Crystals that contain nitrogen screened for a given band gap

Among 10 crystals that contain nitrogen, we looked for a crystal with a band gap of 0.46 eV, within 0.08 eV. Each candidate was calculated separately with PBE in Quantum ESPRESSO. The known mean atomic mass of each candidate is given below.

```
candidate	structure	mean atomic mass (u)
ScAl2InN4	P2/m	33.7
AlGa2P2N	Imm2	40.4
Li5NCl2	P2/m	15.0
CrWN2	P-3m1	66.0
HfTiCN	P3m1	63.1
Y2AlN3	Immm	41.1
MnMoN	I4_1md	55.0
TiNb5N6	Cmmm	49.7
Sr3PN	Pm-3m	61.6
TaNbN2	P31m	75.5
```

We used a trend seen in earlier results for crystals that contain nitrogen: a higher mean atomic mass mostly went with a smaller band gap.

The calculation for the first candidate, HfTiCN, gave 0.00 eV. With the result too low, we chose TiNb5N6, whose mean atomic mass of 49.7 u was lower. Its calculation gave 0.00 eV. Because the last result was too low, AlGa2P2N, with a lower mean atomic mass of 40.4 u, was calculated next and gave 0.37 eV. The result was below the target, and we moved to a lower mean atomic mass with ScAl2InN4 (33.7 u), which gave 1.89 eV. The search ended without a match. From the results so far and the rule that guided the search, the wanted crystal was expected to have a mean atomic mass between 33.7 u and 40.4 u, but none of the untried candidates fell in that range. The closest result was that of AlGa2P2N, at 0.37 eV.